The task is to find the pressure for which the lattice parameter c of NiPt (P4/mmm) equals 3.5312 Å, allowing 0.0040 Å. Runs are done with WC in GPAW. We are restricted to 0, 4, 8 and 16 GPa. Any other setting cannot be run.

The first calculation, at 0 GPa, comes out at 3.5553 Å.

As the value is too high and pressure usually shortens the lattice parameters, the search moves to 4 GPa. This gives 3.5322 Å. This is close enough to 3.5312 Å, so the search ends here, after two runs.